Selecting one of the crystals of four elements by its effective electron mass

PBE calculations in SIESTA 5.4.2 are run on 13 crystals of four elements, one at a time, until one shows an effective electron mass of 0.43 mₑ within 0.02 mₑ. All structures were taken from an earlier relaxation with LDA. Known band gaps from earlier calculations, one per candidate:

```
candidate           band gap (eV)
YScInN3 (C2/m)              0.958
Ge2SnTe2Se (P3m1)           0.318
SiGeSnN4 (P2_1/m)           1.945
Sr2TiSnO6 (P4mm)            3.163
Zn2CdHg2Te5 (Cm)            0.574
ScAl2InN4 (P3m1)            1.770
LiLaSn2O6 (Pmm2)            1.567
K5AuBiP (P6_3mc)            0.583
Zn5CdHg2Te8 (Pm)            0.828
Sr2NbGaO6 (P4/mmm)          0.754
LaSc2BiO6 (P-3m1)           1.452
Ga2In2N3F3 (R3)             0.940
Ba2ScTaO6 (P4/mmm)          1.056
```

The choice follows a trend from earlier results for crystals of four elements: where the band gap is larger, the effective electron mass is mostly larger as well. The first calculation, for Sr2NbGaO6, gives an effective electron mass of 0.40 mₑ. The result lies below the target. A crystal with a larger band gap comes next, Ga2In2N3F3 (0.940 eV), and gives 0.19 mₑ. Ga2In2N3F3 goes against the rule of thumb, since its result lies further from the target. The band gap alone does not decide the outcome. Since the value falls short of the target, we pick Ba2ScTaO6, with a larger band gap of 1.056 eV. Its result is 0.43 mₑ. With this result, the crystal fits the target of 0.43 mₑ, and no further candidates are needed. The search took three runs.